The aim here is to find the strain along [0001] under uniaxial stress at which CuAg (R-3m) attains a mean nearest-neighbour distance of 2.6876 Å, to within 0.0020 Å. The answer comes from calculations with r2SCAN, run in VASP. Within this study, a crystal can be computed at -1.5, -0.75, 0, +0.75 and +1.5 % only.

An initial run is made at −0.75 %, and it gives 2.6974 Å.

It is well established that stretching a crystal usually moves its atoms apart. As the current result was too high, the setting −1.5 % was the sensible next choice, and it returned 2.6865 Å. That is close enough to the target of 2.6876 Å, so the search stops after two runs.